**Biaxial strain in the (11-20) plane as a control of the mean nearest-neighbour distance in Ge2SiN4 (R3m)**

For Ge2SiN4 (R3m), we seek the biaxial strain in the (11-20) plane giving a mean nearest-neighbour distance of 1.865 Å, with a tolerance of 0.002 Å, from PET-OMAD-S calculations carried out in UPET 0.3.1. Calculations are available only at 0, +1.5, +3 and +4.5 %.

Starting at +4.5 %, we obtain 1.913 Å. It is known that stretching a crystal usually moves its atoms apart. As the result was too high, the search moved to +3 % and obtained 1.899 Å. Drawing a straight line through the last two results gives about -0.6 % for the target. At 0 %, the nearest setting available, the result is 1.866 Å. The result meets the target of 1.865 Å within the tolerance, ending the search after three runs.